Wanted is the strain along [100] under uniaxial stress at which the band gap of Y3Sc2InN6 (P2/m) comes to 0.622 eV, give or take 0.006 eV. The answer comes from calculations with PBE in Quantum ESPRESSO. The geometries come from an earlier relaxation with PBEsol. Results can be obtained at -1.5, -0.75, 0, +0.75 and +1.5 % only.

The first run, at 0 %, gives 0.573 eV. The value is too low. A single run gives no direction, so the next try is at -1.5 %. The result is 0.503 eV. A linear estimate from the last two runs puts the target at about +1.05 %. The closest setting on offer is +0.75 %. It gives 0.603 eV. Joined by a straight line, the last two runs reach the target at about +1.18 %. So the next run is at +1.5 %, the nearest setting available. It gives 0.619 eV. This matches the target of 0.622 eV within the tolerance. The search stops here.